The question is which thickness of a film with (110) faces brings the minimum direct gap of Mg2ZnCdO4 (P4mm) to 1.892 eV, within 0.009 eV. Each run uses PBE in SIESTA. Structures were relaxed beforehand with PBEsol. Only the settings 4.4, 6.6, 8.8 and 11 Å are available for runs.

The first run, at 6.6 Å, gives 2.027 eV. One run cannot tell which way lowers the value. A run at 8.8 Å gives 1.930 eV. The last step went the right way but not far enough. At 11 Å, further on, the result is 1.893 eV. The result lies within tolerance, and the search is complete after three runs.